I ask at which share of In replaced by Al the band gap of InAs (zinc blende) reaches 0.18 eV, within 0.07 eV, and answer this with PBEsol calculations in VASP 6.6.1. For this question I was limited to 0, 25, 50, 75 and 100 %.

My first run, at 100 %, gives 1.34 eV. My first result, obtained at one limit of the settings, exceeded the target. With only one direction left to explore, I ran 75 % next and obtained 1.30 eV. I continue in the same direction to 50 %, as the previous step was too short. It gives 0.64 eV. Drawing a straight line through the two most recent results, I place the target at about 33 %. The calculation at 25 %, the closest setting available, yields 0.19 eV. This matches the target of 0.18 eV within the tolerance, so I stopped the search after four runs.